Screening crystals that contain palladium by mean nearest-neighbour distance

Goal: among 9 crystals that contain palladium, one with a mean nearest-neighbour distance of 2.7043 Å, within 0.0100 Å. Candidates run one by one with PBEsol in the unnamed plane-wave code.

Each candidate with its known mean atomic mass:

```
candidate,mean atomic mass (u)
Fe2CoPd2 (I4mm),76.7
PdPt4 (C2/m),177.3
Pd2Ru3Si3Ge2 (Cmmm),74.6
NaPdPb (Fmmm),112.2
CoPdGe2 (P2_1),77.7
Nb3Pd (Cmmm),96.3
MnFePdSi (F-43m),61.3
FePd3 (Cu3Au type),93.8
PdSn4 (Ccce),116.3
```

Earlier results for crystals that contain palladium show that those with a higher mean atomic mass mostly have a larger mean nearest-neighbour distance. This guides the choice. Run 1 is PdSn4, with mean nearest-neighbour distance at 2.7780 Å. To bring the result down, Nb3Pd was tried, having a lower mean atomic mass of 96.3 u. It gives 2.7498 Å. Linear estimate from the last two results: mean atomic mass about 64.0 u. Closest remaining is MnFePdSi, at 61.3 u, giving 2.5156 Å. The last two results, joined by a straight line, reach the target at a mean atomic mass of approximately 89.5 u. The next candidate is therefore FePd3 (93.8 u), giving 2.7063 Å. This is the crystal sought, found after four runs.